The runs below search for the strain along [001] under uniaxial stress that gives RuAs (Pnma) a density of states near the Fermi level of 0.71 states/eV per atom, allowing 0.01 states/eV per atom either way. They were done with r2SCAN in VASP 6.6.1. Calculations exist at -3, -2, -1 and 0 %. Settings in between were not run.

The first setting tried is 0 %, and the result is 0.67 states/eV per atom. The search started at one end of the available settings. That first value is too low, so the remaining candidates all lie on one side, and -2 % comes next. Its result is 0.77 states/eV per atom. Drawing a straight line through the last two results puts the target near -0.8 %. The closest setting that can be used is -1 %, and it gives 0.71 states/eV per atom. That lies close enough to the target of 0.71 states/eV per atom, so no further runs are needed.

The table below lists all of the runs described above, in the order in which they were made.

| strain (%) | DOS within 0.2 eV of the Fermi level (states/eV per atom) |
|---|---|
| 0 | 0.67 |
| -2 | 0.77 |
| -1 | 0.71 |